Objective: find the biaxial strain in the (001) plane at which the minimum optical phonon frequency of Mg2Sn (antifluorite) reaches 182 cm⁻¹ within 1 cm⁻¹. Each run is a PBEsol calculation in VASP. Runs are available only at the following settings: -1, 0, +1 and +2 %.

The first run is made at 0 % and gives 191 cm⁻¹. Since the value exceeds the target and a single point gives no slope, a run at -1 % follows. Result: 196 cm⁻¹. A straight line through the last two runs reaches the target at about +1.8 %. The nearest available setting is +2 %, which gives 182 cm⁻¹. This value lies within the tolerance around the target of 182 cm⁻¹, so the search stops here.